Mean nearest-neighbour distance of AlGaO3 (R3c) as a function of biaxial strain in the (0001) plane

We look for the biaxial strain in the (0001) plane at which AlGaO3 (R3c) has a mean nearest-neighbour distance of 1.8686 Å, within 0.0020 Å. The runs use PET-OMat-S in UPET 0.3.1. Admissible settings: -3, -2, -1 and 0 %. No intermediate values can be computed.

Starting at 0 % gives 1.9002 Å.

The value so far is too high. Since stretching a crystal usually moves its atoms apart, the next run uses -1 %. It gives 1.8895 Å.

A straight line through the last two runs reaches the target at about -3.0 %. The nearest available setting is -3 %, which gives 1.8693 Å.

The deviation from the target 1.8686 Å is within the tolerance. The search ends here.